Searching films that contain aluminium for a target work function

The aim was to find, among 13 films that contain aluminium, a crystal with a work function of 4.658 eV within 0.030 eV. Calculations used PBE in GPAW 26.7.0, one candidate after another.

The candidates and their mean nearest-neighbour distance, taken from earlier calculations, are given below.

| candidate | crystal structure | film | mean nearest-neighbour distance (Å) |
|---|---|---|---|
| LiYAlSi2(100) | Imm2 | 6.0 Å | 2.62 |
| AlCuPt(010) | Ima2 | 13.1 Å | 2.43 |
| NbAl2Ni(100) | I-4m2 | 3.8 Å | 2.54 |
| VAl(110) | P4/mmm | 7.6 Å | 2.61 |
| ScZnAlPd(110) | F-43m | 11.3 Å | 2.68 |
| Al2NiPt(100) | Pmn2_1 | 6.2 Å | 2.48 |
| Al5Mo(10-10) | P6_322 | 12.8 Å | 2.70 |
| Al2Cu(101) | I4/mcm | 9.5 Å | 2.52 |
| Al3NiRu(110) | I4mm | 4.4 Å | 2.48 |
| BaAl4(100) | – | 9 Å, Al at the surface | 2.86 |
| Al2Ru(110) | I4/mmm | 8.9 Å | 2.57 |
| AlCuRu(110) | – | 8 Å, Ru at the surface | 2.44 |
| Mn3Cr2Al5Ge5(100) | – | 10 Å, Cr at the surface | 2.52 |

The choice of candidates followed a trend from earlier results for films that contain aluminium. In these, the work function mostly falls as the mean nearest-neighbour distance rises.

1. The first candidate is Mn3Cr2Al5Ge5(100). Its work function is 4.450 eV.
2. The result falls short of the target. AlCuRu(110), with its smaller mean nearest-neighbour distance of 2.44 Å, gives 4.812 eV.
3. The result exceeds the target. Al2NiPt(100), with its larger mean nearest-neighbour distance of 2.48 Å, gives 4.679 eV.

Its value matches 4.658 eV within the tolerance, so this crystal is the one we looked for.